We determine the biaxial strain in the (001) plane at which TiSi2O6 (C2) attains a minimum direct gap of 5.895 eV to within 0.007 eV, using HSEsol in the unnamed code. The crystal structures were relaxed beforehand with PBE. The accessible settings are restricted to -1.5, -0.75, 0, +0.75 and +1.5 %.

The first run, at 0 %, gives 5.967 eV.

This is too high, and one run does not show which direction lowers it. A second run at +1.5 % gives 5.900 eV.

This value falls inside the tolerance, which concludes the search.